This memo tracks a search: for V2InC (P6_3/mmc), what biaxial strain in the (0001) plane brings the volume per atom to 13.154 Å³ within 0.040 Å³? Each run uses SevenNet-l3i5 in SevenNet. The choice is restricted to the settings we can actually run, which are -3, -1.5, 0, +1.5 and +3 %.

The first run, at 0 %, gives 13.475 Å³. So far the result is too high. We know that stretching a crystal usually gives it more volume, so that points to -3 % as the next setting. It gives 13.038 Å³.

A straight line through the last two runs reaches the target at about -2.2 %. The nearest available setting is -1.5 %, which gives 13.259 Å³. Neither -3 % nor -1.5 % gets within the tolerance, although the target of 13.154 Å³ lies between their results. The closer of the two is -1.5 % (13.259 Å³). Drawing a straight line between them, the target would be reached at roughly -2.2 %.

The runs described above are gathered in the following table, listed in the order they were run.

```
strain (%)  volume per atom (Å³)
0                         13.475
-3                        13.038
-1.5                      13.259
```